For BaMoO3 (cubic perovskite), which pressure gives a density of 7.245 g/cm³ within 0.010 g/cm³? Calculations with PET-MAD-S 1.6 in UPET 0.3.1 decide. Only the settings 0, 2, 4 and 6 GPa are available for calculation.

First result, at 0 GPa, is 7.083 g/cm³.

Result so far: too low. Known relation: pressure raises the density. Next setting accordingly: 2 GPa. Value: 7.167 g/cm³.

The linear estimate is about 3.9 GPa, and the nearest setting available is 4 GPa. It gives 7.248 g/cm³.

This is within the tolerance, and the search ends.